This section looks at the volume per atom of ZnO (zinc blende). We look for the strain along [110] under uniaxial stress where it equals 12.36 Å³, within 0.01 Å³. All runs use PBE in SIESTA. The runs are limited to -2.4, -1.2, 0, +1.2 and +2.4 %.

The first run is at 0 %. It gives 12.30 Å³. It is known that stretching a crystal usually gives it more volume. The current value is too low, so the next setting was +1.2 %. This run gave 12.32 Å³. Fitting a straight line to the last two runs, we expect the target at about +3.6 %. We run at +2.4 %, as close as we can get. The result is 12.36 Å³. This is within the tolerance of the target, so the search ends.